I search for the strain along [110] under uniaxial stress that gives WMoC (I-4m2) a uniaxial stress of 7.2 GPa (tolerance 0.7 GPa), calculating with PBEsol in VASP. My calculations are restricted to -1.6, -0.8, +0.8 and +1.6 %, so the answer has to come from those runs.

First run at -1.6 %: -7.6 GPa. The last result is too low, and more stretching needs more tensile stress. I therefore chose -0.8 % as the next setting. Result: -3.7 GPa. The linear estimate from the last two runs is about +1.44 %. Nearest setting available: +1.6 %. Result: 7.0 GPa. This is close enough to 7.2 GPa, and the search ends.

All runs described above are listed below in the order I made them.

<table>
<tr><th>strain (%)</th><th>uniaxial stress (GPa)</th></tr>
<tr><td>-1.6</td><td>-7.6</td></tr>
<tr><td>-0.8</td><td>-3.7</td></tr>
<tr><td>1.6</td><td>7.0</td></tr>
</table>